This part asks at which biaxial strain in the (0001) plane the volume per atom of CoNiRuSi6 (P3m1) comes to 13.281 Å³, with a tolerance of 0.030 Å³. To answer this, calculations were run with LDA in Quantum ESPRESSO. No settings other than -1.5, -0.75, 0, +0.75 and +1.5 % can be used in the calculations.

The search starts at 0 %, where the result is 13.110 Å³. Because stretching a crystal usually gives it more volume, and the value at this point is too low, it makes sense to move to +0.75 %. This run gave 13.235 Å³. The direction was right, but the step was not large enough, so +1.5 % is tried next and gives 13.365 Å³. Between +0.75 % and +1.5 % there are no further settings to try, and the target of 13.281 Å³ lies between their results without either being within the tolerance. The closest result is 13.235 Å³, obtained with +0.75 %. A straight line between the two points crosses the target at about +1.02 %.